This report tracks a search for the biaxial strain in the (0001) plane that brings the strain normal to the plane of ScAl2GaN4 (P3m1) to 0.5 % within 0.1 %, using PBEsol in VASP. Runs are possible only at -1.5, -0.75, +0.75 and +1.5 %.

The first run, at -1.5 %, gives 1.1 %. It is known that a crystal that is stretched in a plane usually gets thinner across it. With the value too high, the next setting is -0.75 %, and it gives 0.5 %. That lies within tolerance of the target of 0.5 %. The search ends after two runs.